Finding the biaxial strain in the (0001) plane that gives CaPbF4 (R-3m) a chosen density

At what biaxial strain in the (0001) plane does the density of CaPbF4 (R-3m) reach 5.93 g/cm³, within 0.01 g/cm³? Calculations with WC in SIESTA answer this. We may pick from -2, -1, 0, +1 and +2 %. No other setting can be run.

The search begins at +1 %, with a result of 5.88 g/cm³. Here the result is too low. It is known that stretching a crystal usually lowers its density. Following this, we try 0 %. It yields 5.93 g/cm³. Close enough. The target of 5.93 g/cm³ is reached, and the search ends after two runs.